### Target Fermi velocity for TaB2 (P6/mmm), varying the pressure

The question is at which pressure the Fermi velocity of TaB2 (P6/mmm) comes to 8.65 ×10⁵ m/s, within 0.02 ×10⁵ m/s. It is settled by PBE calculations run in CP2K 2026.2. The settings open to us are limited to 0, 3, 6 and 9 GPa.

A first calculation at 0 GPa yields 8.45 ×10⁵ m/s. Result too low at the extreme setting used first. Only one side is left to try, starting with 3 GPa: 8.56 ×10⁵ m/s. The last two runs give a linear estimate of about 5.5 GPa. Nearest available: 6 GPa, with 8.66 ×10⁵ m/s. This is within the tolerance, so the search ends.